The search covers 8 films that contain sodium. The goal is a maximum atomic spin moment of 2.9 μB, within 0.1 μB. Each candidate is calculated in turn with PBEsol in the unnamed plane-wave code. Earlier calculations give the mean nearest-neighbour distance for each candidate. They are listed below.

```
candidate        crystal structure                     film  mean nearest-neighbour distance (Å)
KNaRhF6(10-10)                   –  10 Å, Na at the surface                                2.047
NaMnP(100)                  P4/nmm                    9.3 Å                                2.469
Na2MnCl4(010)                 Pbam                   11.8 Å                                2.542
NaCrSe2(11-20)                R-3m                    5.6 Å                                2.557
NaCrS2(11-20)                 R-3m                    3.5 Å                                2.388
Na2LiNi3O6(001)                P-1                   12.4 Å                                1.952
Na2MnN2(11-20)               P-3m1                    7.4 Å                                2.010
Na2CeYSe4(010)                C2/m                    4.2 Å                                2.751
```

Earlier results for films that contain sodium show that a larger mean nearest-neighbour distance mostly goes with a larger maximum atomic spin moment. This guides the choice among the candidates.

NaCrS2(11-20) goes first and gives 2.5 μB.

This is below the target. A candidate with a larger mean nearest-neighbour distance is needed, and NaMnP(100) (2.469 Å) is chosen. It gives 2.5 μB.

Since this falls short of the target, the search moves to a larger mean nearest-neighbour distance. NaCrSe2(11-20) has 2.557 Å and gives 2.9 μB.

This crystal matches the target. The search ends after three runs.